Searching among crystals of space group Cmc2_1 for a wanted band gap

Which of 8 crystals of space group Cmc2_1 has a band gap of 1.53 eV, within 0.10 eV? To find out, I calculated the band gap for one candidate at a time. I used WC in SIESTA 5.4.2. Before these calculations, all structures were relaxed with PBEsol. Each candidate has a known mean atomic mass. These values are given below.

<table>
<tr><th>candidate</th><th>mean atomic mass (u)</th></tr>
<tr><td>MgCdHgO3</td><td>64.22</td></tr>
<tr><td>MgZnCdO3</td><td>41.68</td></tr>
<tr><td>Ti2N2O</td><td>27.95</td></tr>
<tr><td>BaCa2As2</td><td>73.47</td></tr>
<tr><td>PdBi</td><td>157.70</td></tr>
<tr><td>MnTe</td><td>91.27</td></tr>
<tr><td>La2Ti2O7</td><td>44.14</td></tr>
<tr><td>Si2N2O</td><td>20.04</td></tr>
</table>

The choice of candidate follows earlier results. For crystals of space group Cmc2_1, the band gap mostly falls as the mean atomic mass rises.

The search begins with MgCdHgO3. Its band gap is 0.00 eV. The result falls short of the target. The next crystal needs a lower mean atomic mass. Ti2N2O fits this with 27.95 u. Its result is 2.08 eV. A straight line through the last two results puts the target at a mean atomic mass of about 37.54 u. Of the remaining candidates, MgZnCdO3 comes nearest, with 41.68 u. It gives 0.93 eV. After three runs, no matching crystal was found. The search rule and the earlier results set the expected mean atomic mass between 27.95 u and 41.68 u. However, no untried candidate has a mean atomic mass in this interval. The nearest result belongs to Ti2N2O, with a value of 2.08 eV.